# Finding the pressure that gives W2MoS9 (Cmmm) a chosen lattice parameter b

Wanted is the pressure at which the lattice parameter b of W2MoS9 (Cmmm) comes to 15.4284 Å, give or take 0.0200 Å. The answer comes from calculations with GFN1-xTB in tblite. The available settings are limited to 0, 1.5, 3 and 4.5 GPa.

The search starts at 0 GPa. The result is 15.6508 Å.

So far the value is too high. It is known that pressure usually shortens the lattice parameters. This points to 3 GPa as the next setting. The result is 15.4310 Å.

This meets the target of 15.4284 Å. The search took two runs.